**How I picked one of the single layers for its ionisation energy**

I wanted to find, among 12 single layers, one with an ionisation energy of 4.64 eV give or take 0.10 eV. Each candidate was calculated in turn with LAK in VASP 6.6.1. For the structures I used PBEsol relaxations done in advance, with a different method from the one used here.

For each candidate, the band gap is known from earlier calculations and is shown below.

| candidate | band gap (eV) |
|---|---|
| ZnHgCl4 | 3.351 |
| GeP | 2.271 |
| Sb2S3 | 1.630 |
| GaIn5Te6 | 2.037 |
| SnPHS3 | 2.479 |
| WMo2Te6 | 1.310 |
| WTe2 | 1.387 |
| GeSnS4 | 1.592 |
| BiSbCl6 | 3.355 |
| WMoTe4 | 1.315 |
| HgPSeS2 | 2.306 |
| GaTe | 2.014 |

Earlier results for single layers suggest that the ionisation energy is mostly higher when the band gap is larger. That guided my choice.

First I calculated GaTe and got 5.52 eV. With the value too high, the next candidate is WMoTe4, with a smaller band gap (1.315 eV). It yields 4.74 eV. This is the one, and the search ends here.